### Finding the biaxial strain in its plane at which WS2 (single layer) reaches a chosen band gap

For WS2 (single layer), the question is what biaxial strain in its plane gives a band gap of 2.40 eV, within 0.03 eV. Runs at different settings were calculated in GPAW with GLLB-SC. For the relaxation of the crystal structures, PBE was used, a different method from the one behind these values. It should be kept in mind that runs are possible only at 0, +0.5, +1 and +2 %.

At +2 %, the first calculation gives 1.85 eV.

Since the first result was too low and it came from the setting at the very end of the range, the search had to move in the only direction left. This led to +1 %, which gave 2.16 eV.

Following a straight line through the last two points, the target should be reached at about +0.23 %. At 0 %, the closest setting available, the result is 2.42 eV.

With this value inside the tolerance, the search is finished.

To make the steps easier to follow, every run described above is listed in the table below in the order it was made.

| strain (%) | band gap (eV) |
|---|---|
| 2 | 1.85 |
| 1 | 2.16 |
| 0 | 2.42 |